This section determines, by PBE calculations in GPAW 26.7.0, the thickness of a film with (001) faces that brings the ionisation energy of TiO2 (Pnma) to 6.573 eV within 0.004 eV. Calculations are available only at the following settings: 4.5, 9.1, 13.6 and 18.1 Å.

Starting at 13.6 Å, the result is 6.582 eV. Result above target, direction unknown. Second run at 4.5 Å: 6.351 eV.

The target lies between the results at 4.5 Å and 13.6 Å, so the next run is at 9.1 Å, between the two. It gives 6.571 eV. The result lies within the tolerance, so the search ends here.